We ask at which biaxial strain in the (001) plane the volume per atom of In6AsP5 (C222) reaches 26.50 Å³, within 0.03 Å³. We answer this with PBE calculations in the unnamed code. Calculations are available only at -2.4, -1.6, -0.8 and 0 %.

We start at 0 %. This gives 26.95 Å³. The current result is too high. It is known that stretching a crystal usually gives it more volume. This points to −0.8 %, which yields 26.74 Å³.

A straight line through the last two runs reaches the target near −1.71 %. The nearest available setting is −1.6 %. It gives 26.52 Å³. The target, 26.50 Å³, is thus met within the tolerance. In total the search took three runs.